## Finding the shear strain between [100] and [010] that gives Cu3PSe2S2 (C2) its wanted band gap

Calculations with PBE in VASP tell us at which shear strain between [100] and [010] the band gap of Cu3PSe2S2 (C2) equals 0.399 eV within 0.005 eV. A relaxation with PBEsol precedes these calculations and supplies the structures. Only the settings 0, +2.25, +4.5 and +6.75 % are available for a run, and the search stays within them.

The first run, at 0 %, gives 0.449 eV.

The search starts at the end of the available range, but the value there is too high. As a result, every remaining candidate lies on one side, and +2.25 % comes next. It yields 0.425 eV.

The last two runs, joined by a straight line, point to about +4.7 %. At +4.5 %, the nearest available setting, we find 0.397 eV.

With this value inside the tolerance, no further run is needed.

We now gather the runs described so far into one table, keeping the order in which they are carried out.

```
strain (%)	band gap (eV)
0	0.449
2.25	0.425
4.5	0.397
```